The aim of this search is to find the thickness of a film with (100) faces at which the mean nearest-neighbour distance of Hf2TaSi2 (P4/mbm) reaches 2.5627 Å, within 0.0004 Å. Each run is a PBEsol calculation in the unnamed plane-wave code. No run can be made at settings other than 6.8, 10.2, 13.6 and 16.9 Å.

A first run is made at 10.2 Å. It gives 2.5671 Å. The value is too high. Since one run alone does not tell which direction lowers it, a second run follows at 13.6 Å, giving 2.5636 Å.

Since the result moved toward the target but fell short, the next setting is 16.9 Å, further in the same direction. It gives 2.5626 Å. This result is within the tolerance, so the search ends here.